The question is at which pressure the lattice parameter c of GaInBi2O6 (P-6m2) reaches 12.1942 Å, within 0.0060 Å. I answered it with calculations using WC in SIESTA 5.4.2. The available runs are at 0, 1.5, 3 and 6 GPa, and computing at any other setting was not possible.

I began at 0 GPa and got 12.2634 Å. Given that pressure usually shortens the lattice parameters and that the result is too high, 1.5 GPa is next. That run returned 12.2279 Å. Linearly, the last two runs point to about 2.9 GPa. I used 3 GPa, the nearest setting, and got 12.1927 Å. Close enough: the result is within tolerance, and three runs were needed in total.